Among 13 crystals of space group Cmmm that contain oxygen, the aim is a density of 5.533 g/cm³ (tolerance 0.200 g/cm³). Candidates are calculated one by one using SevenNet-l3i5 in SevenNet.

For all candidates, the mean atomic mass is available beforehand:

| candidate | mean atomic mass (u) |
|---|---|
| HfTi2Pb3O9 | 69 |
| HfSiO4 | 45 |
| Ta2O5 | 63 |
| TiSiO4 | 23 |
| TaNb3O8 | 49 |
| LuNbO4 | 55 |
| Ba2SrTi3O9 | 43 |
| HfTiO4 | 48 |
| BiAsO4 | 58 |
| HfTi2VO8 | 38 |
| CrGeO4 | 31 |
| MgHg3O4 | 86 |
| LiNb2O5 | 34 |

For crystals of space group Cmmm that contain oxygen, a higher density has mostly been found together with a higher mean atomic mass, and the selection relies on this.

First, HfSiO4 is calculated, yielding 7.243 g/cm³.

To lower the result, the search moves to a lower mean atomic mass with CrGeO4 (31 u), which gives 5.309 g/cm³.

Drawing a straight line through the last two results suggests a mean atomic mass near 33 u. The nearest remaining candidate is LiNb2O5 (34 u), giving 4.454 g/cm³.

The rule of thumb fails for LiNb2O5, whose result moved away from the target. The mean atomic mass alone does not decide the outcome. To raise the result, the search moves to a higher mean atomic mass with Ba2SrTi3O9 (43 u), which gives 5.600 g/cm³.

This crystal meets the target of 5.533 g/cm³ within the tolerance, so the search stops here.